To find the strain along [11-20] under uniaxial stress at which Ti (hcp) attains a uniaxial stress of −1.41 GPa, within 0.10 GPa, we performed a series of AM05 calculations with VASP 6.6.1. Since runs are possible only at -1, -0.5, +0.5 and +1 %, the answer is restricted to these values.

Starting at +1 %, we obtain 1.31 GPa.

It is known that more stretching needs more tensile stress. As the current result was too high, this pointed to +0.5 % as the next setting, and the run there gave 0.68 GPa.

Drawing a straight line through the last two points suggests that the target is reached at roughly −1.16 %. At the nearest available setting, −1 %, the calculation yields −1.43 GPa.

This result, −1.43 GPa at −1 %, lies within the tolerance of the target, so the search ends after three runs.